Question: at which biaxial strain in the (10-10) plane does the maximum zone-centre phonon frequency without LO shift of MgCdSeS (P3m1) reach 317 cm⁻¹, within 1 cm⁻¹? Calculations with r2SCAN in the unnamed code are used to answer it. Only the following settings can be checked: -2.4, -1.6, -0.8 and 0 %.

Starting at 0 % yields 307 cm⁻¹. Run one was made at the end of the range and returned too low a value. That leaves settings on one side only. −0.8 % comes next and gives 310 cm⁻¹.

The next setting comes from a straight line through the last two runs, which hits the target at roughly −2.67 %. Nearest available is −2.4 %, with 317 cm⁻¹. This lies within tolerance of the target of 317 cm⁻¹, and the search ends after three runs.